For AuPd2 (Immm), the shear strain between [100] and [010] is varied until the mean nearest-neighbour distance is within 0.01 Å of 2.81 Å. All runs use PBE in CP2K 2026.2. Calculations are available only at 0, +2.25, +4.5 and +6.75 %.

Starting value: 2.83 Å at 0 %. The search started at an end of the setting range. That run gave a value above the target, so the remaining candidates all lie on one side of it. +4.5 % is next and gives 2.79 Å. A linear estimate based on the last two runs gives +2.2 %. The closest available setting is +2.25 %. It yields 2.81 Å. This value meets the target within the tolerance, and the search is finished after three runs.